Here we look for the biaxial strain in the (100) plane at which the mean nearest-neighbour distance of YSc4Al2N7 (I4mm) equals 2.108 Å, within 0.001 Å, based on SevenNet-l3i5 calculations in SevenNet. Runs are available only at the following settings: -2.4, -1.6, -0.8 and 0 %.

At -1.6 %, the starting point, the result is 2.095 Å. At this point the value is too low. We know that stretching a crystal usually moves its atoms apart. Following that, the next choice is 0 %, and the result is 2.108 Å. That falls within the tolerance, which completes the search in two runs.